### Finding a crystal with a chosen formation energy among crystals of space group P-6m2 that contain nitrogen

There are 12 crystals of space group P-6m2 that contain nitrogen to choose from. We want one whose formation energy is -0.505 eV/atom, within 0.050 eV/atom, and we calculate one candidate at a time with PET-OMAD-S+D3(BJ) in UPET. Earlier calculations give the volume per atom of each candidate. The table below lists these values.

| candidate | volume per atom (Å³) |
|---|---|
| AlGa3B4Sb4N4 | 16.0 |
| Be2GaN2Cl | 9.6 |
| AlBAsN | 14.7 |
| AlGa3B4P4N4 | 14.0 |
| AlBPN | 13.8 |
| YBe2N2Cl | 11.2 |
| Sc5AlN6 | 12.4 |
| AlB5N6 | 10.1 |
| GaBAsN | 15.3 |
| AlGa3B4As4N4 | 15.0 |
| InAlN2 | 12.3 |
| B2PN | 13.1 |

Among crystals of space group P-6m2 that contain nitrogen, a larger volume per atom has mostly gone with a higher formation energy in earlier results. This helps us decide which candidate to try.

Our first calculation is for B2PN. The formation energy is 0.170 eV/atom. The value is above the target. We therefore choose YBe2N2Cl, which has a smaller volume per atom of 11.2 Å³, and obtain -1.185 eV/atom. Following the straight line through the last two results leads to a volume per atom near 12.2 Å³. The best match left is InAlN2, at 12.3 Å³. Its value is -0.473 eV/atom. That value is near enough to the target, and we stop here with this crystal.